# A search of crystals of space group I-42m for a given formation energy

Which of the 10 crystals of space group I-42m has a formation energy of -2.7973 eV/atom? A result within 0.1000 eV/atom is accepted, and the formation energy is obtained for each candidate separately from PBEsol calculations in VASP 6.6.1. Earlier calculations give the volume per atom of the candidates, which is tabulated below.

```
candidate,volume per atom (Å³)
LaSc2FeO6,12.0
GaAgHg2Se4,26.6
Na4ZnCdFe2As4,19.7
Zn2AlCuTe4,27.4
GaAgHg2S4,23.2
GaAgHg2Te4,32.2
CaTa2PbO6,12.7
In3SbS4,29.2
LaTi2FeO6,11.0
Zr3TiSe8,23.1
```

Earlier results for crystals of space group I-42m show that those with a larger volume per atom mostly have a higher formation energy. This is used to guide the choice of the next candidate. The first candidate chosen is GaAgHg2Te4. Its formation energy is calculated as -0.1834 eV/atom. This is too high, so a crystal with a smaller volume per atom is taken next: CaTa2PbO6, whose volume per atom is 12.7 Å³. It gives -2.5353 eV/atom. Since the result exceeds the target, the next candidate should have a smaller volume per atom. LaTi2FeO6 is chosen (11.0 Å³), and -2.7403 eV/atom is obtained. This crystal meets the target within the tolerance, and no further candidates are examined after three runs.